# Searching among crystals that contain aluminium for a chosen longitudinal speed of sound

Among 10 crystals that contain aluminium, I looked for one with a longitudinal speed of sound of 7.930 km/s within 0.100 km/s, calculating the longitudinal speed of sound with PBE in GPAW for one candidate at a time.

The table below gives the known mean atomic mass of every candidate.

\begin{tabular}{lrr}
\hline
candidate & structure & mean atomic mass (u) \\
\hline
BaAl2P2 & P6\_3/mmc & 50.6 \\
Al4SbAs3 & Amm2 & 56.8 \\
YAlN2 & P3m1 & 36.0 \\
AlPt3 & Cu3Au type & 153.1 \\
AlIn2P3 & I-4m2 & 58.3 \\
Mn3Al & Fm-3m & 47.9 \\
AlP & zinc blende & 29.0 \\
ScAlO3 & R3c & 24.0 \\
Al2CdSe4 & spinel & 68.9 \\
Al2GaSb2As & I-4m2 & 73.7 \\
\hline
\end{tabular}

Earlier results for crystals that contain aluminium show that those with a higher mean atomic mass mostly have a lower longitudinal speed of sound. I used this trend to guide the choice of candidates.

1. The search opened with AlPt3, which yielded 4.509 km/s.
2. This is too low, so I turned to a crystal with a lower mean atomic mass: Al2CdSe4, whose mean atomic mass is 68.9 u. It gave 4.500 km/s.
3. The result for Al2CdSe4 moved away from the target, contrary to the rule of thumb, so the mean atomic mass is evidently not all that matters. I continued the search nonetheless. Since the result is below the target, the next candidate was ScAlO3, with a lower mean atomic mass of 24.0 u. This gave 8.919 km/s.
4. A linear estimate from the last two results places the target near a mean atomic mass of 34.0 u. The nearest remaining candidate is YAlN2, with 36.0 u, which gave 6.746 km/s.
5. A straight line through the last two results puts the target at a mean atomic mass of about 29.5 u. Of the remaining candidates, AlP comes closest, at 29.0 u, and it gave 7.945 km/s.

The crystal thus meets the criterion, and the search was complete after five runs.